**Which of the crystals of space group R3m that contain nitrogen has the wanted band gap**

Which of 14 crystals of space group R3m that contain nitrogen gives a band gap of 2.040 eV? We accept results within 0.100 eV. Calculations use LDA in VASP, one candidate at a time. Before these calculations, all structures had been relaxed with r2SCAN.

For all candidates, the mean atomic mass is known in advance:

| candidate | mean atomic mass (u) |
|---|---|
| InN | 64.41 |
| ZnSiN2 | 30.37 |
| AlGa4N5 | 37.59 |
| Al5As2PN2 | 34.37 |
| GaAl3N4 | 25.84 |
| AlIn4N5 | 55.63 |
| B2PN | 16.65 |
| AlN | 20.49 |
| GaN | 41.87 |
| Si2GeN4 | 26.40 |
| Ga5B2N7 | 33.45 |
| TiNb4CN4 | 48.75 |
| In5As2PN2 | 78.29 |
| Ga2PN | 46.11 |

For crystals of space group R3m that contain nitrogen, earlier results link mean atomic mass and band gap. As the mean atomic mass rises, the band gap usually falls. The choice follows that link.

For InN, the first candidate, we get 0.000 eV.

Too low. We move to a lower mean atomic mass and try AlGa4N5 (37.59 u). The result is 2.093 eV.

The result is close enough to the target. So this crystal is the one we wanted.